The mean nearest-neighbour distance of GeBi3SbTe7 (P3m1) was calculated with VASP at the rev-vdW-DF2 level for several values of the biaxial strain in the (0001) plane, until a value of 3.055 Å was reached within 0.003 Å. Only the settings -3, -1.5, 0, +1.5 and +3 % could be sampled in the calculations.

The first calculation, performed at 0 %, yielded 3.071 Å.

The value obtained so far was too high. Since stretching a crystal usually moves its atoms apart, the search moved to -1.5 %, which gave 3.056 Å.

This result agrees with the target within the tolerance, so that no further runs were required.